Crystals that contain niobium: a search by basal-plane phonon-limited resistivity at 300 K

Which of 13 crystals that contain niobium has a basal-plane phonon-limited resistivity at 300 K of 18.5 μΩ cm, within 1.0 μΩ cm? I calculate the basal-plane phonon-limited resistivity at 300 K with PBEsol in the unnamed code, one candidate at a time.

Earlier calculations give the Drude plasma energy for each candidate, as listed here.

```
candidate	structure	Drude plasma energy (eV)
TiNbCu	P4/nmm	5.146
TaNbMo	P3m1	7.598
TaNb2MoC2	P3m1	3.965
NbMo3	P4/mmm	7.748
ZrNbSi2	R-3m	3.614
TiNbMoC2	R3m	4.113
NbAlC2	R-3m	4.878
Nb2VCN2	P-6m2	3.727
ZrNb2C3	P-3m1	5.512
HfNbGe2	P4/mmm	4.315
NbAlCuAg	P4mm	4.854
TaNbN	P3m1	5.969
Nb2Pd	P4/nmm	4.909
```

I choose the candidates using a trend from earlier results: among crystals that contain niobium, the basal-plane phonon-limited resistivity at 300 K is mostly lower where the Drude plasma energy is higher.

Starting with NbAlC2, I find 19.9 μΩ cm. Since the value is too high, I move to Nb2Pd, whose Drude plasma energy is higher at 4.909 eV. The result is 18.6 μΩ cm. That fits 18.5 μΩ cm within the tolerance, and the search ends after two runs.